# The pressure needed for a target lattice parameter c in CuBiSeO (P4/nmm)

For CuBiSeO (P4/nmm) we search for the pressure that gives a lattice parameter c of 8.64 Å within 0.02 Å. Each run is an LDA calculation in CP2K. Calculations can be done at 0, 2.5, 5, 7.5 and 10 GPa, and at no other setting.

Starting point: 10 GPa, which gives 8.44 Å. The current result is too low. It helps to recall that pressure usually shortens the lattice parameters. Following that, we moved to 7.5 GPa, with a result of 8.54 Å.

A straight line through the last two runs reaches the target at about 5.0 GPa. The nearest setting we can use is 5 GPa, and it gives 8.65 Å. This is close enough to the target of 8.64 Å, and the search stops after three runs.